For Mn3ZnO7 (R-3), the task is to tune the biaxial strain in the (0001) plane until the volume per atom is 10.59 Å³, within 0.02 Å³. Each setting is calculated with PBEsol in Quantum ESPRESSO. The setup allows runs at -2, -1, 0, +1 and +2 % only, and nothing in between.

The first run, at -1 %, gives 10.48 Å³.
Our current value was too low. Physics helps here: stretching a crystal usually gives it more volume. That fixes the side of the next setting, 0 %, and the run there gave 10.58 Å³.
That result falls inside the tolerance, and the search ends after two runs.